For Al6GaN7 (R3m), which biaxial strain in the (0001) plane gives a density of 3.75 g/cm³? Within 0.01 g/cm³ is close enough. Calculations with SevenNet-l3i5+D3(BJ) in SevenNet will tell. We can only run the calculations at -1, -0.5, 0, +0.5 and +1 %.

A first calculation at 0 % gives 3.69 g/cm³.

So far the value is too low. Since stretching a crystal usually lowers its density, the search moves to -0.5 %. The result is 3.72 g/cm³.

On a straight line through the last two results, the target lies at about -1.00 %. At -1 %, the nearest available setting, we get 3.75 g/cm³.

The target is met, so the search finishes.